Which of 14 crystals that contain bismuth has a band gap of 2.699 eV, within 0.080 eV, is determined by calculating the band gap of one candidate at a time with r2SCAN+D3(BJ) in VASP. The formation energy of each candidate is known from earlier calculations and is listed below.

| candidate | formation energy (eV/atom) |
|---|---|
| Na2Bi2SO3 (Imm2) | -1.2615 |
| Y2Bi2AsCl (P3m1) | -0.8334 |
| Bi2BrClO2 (Imma) | -1.4326 |
| Bi8Se3S (P3m1) | -0.1839 |
| BiSbTe3 (Cm) | -0.1994 |
| BiSbSe3 (R3m) | -0.3517 |
| Bi4S4ICl3 (Pm) | -0.7830 |
| Bi3SbTe2Se2S2 (Cm) | -0.3578 |
| Bi4Sb2Te9 (C2/m) | -0.2214 |
| Bi4Te3O3 (R3m) | -0.5551 |
| BiAsTe2Se (R3m) | -0.1701 |
| Bi2Sb4Te3Se6 (C2/m) | -0.2475 |
| Bi8TeSe3 (P3m1) | -0.1575 |
| GaBiSb2Te6 (R3m) | -0.1729 |

Within crystals that contain bismuth, earlier results associate a higher formation energy mostly with a smaller band gap, which guides the choice. For the first candidate, BiSbSe3, the band gap comes out as 0.380 eV. As the result lies below the target, Bi2BrClO2 is chosen next for its lower formation energy of -1.4326 eV/atom. It yields 2.701 eV. With this result the target of 2.699 eV is met within the tolerance, and the search among the crystals ends here.